The bulk modulus of 9 crystals of space group P-4m2 is calculated one by one with HSE06 (unnamed code) until one reaches 69.05 GPa within 5.00 GPa. Known values of mean nearest-neighbour distance from previous calculations, per candidate:

```
candidate   mean nearest-neighbour distance (Å)
Zn2SeO                                     2.18
ScAlN2                                     1.97
Al3CuP2S2                                  2.32
Ti2NiPtGe2                                 2.47
MgCdTe2                                    2.81
ZnSiP2                                     2.30
Al3CuP2Se2                                 2.39
Al3CuP2Te2                                 2.46
MgCdSe2                                    2.60
```

Guide for the search: in earlier results for crystals of space group P-4m2, bulk modulus mostly falls as mean nearest-neighbour distance rises, a larger mean nearest-neighbour distance going with a lower bulk modulus.

The first candidate, ZnSiP2, gives 92.96 GPa. Too high, so the search moves to a larger mean nearest-neighbour distance. Al3CuP2Se2, with 2.39 Å, gives 77.92 GPa. A line through the last two points gives mean nearest-neighbour distance near 2.44 Å. Al3CuP2Te2, at 2.46 Å, is nearest. Result 70.02 GPa. This crystal fits. No further candidates checked.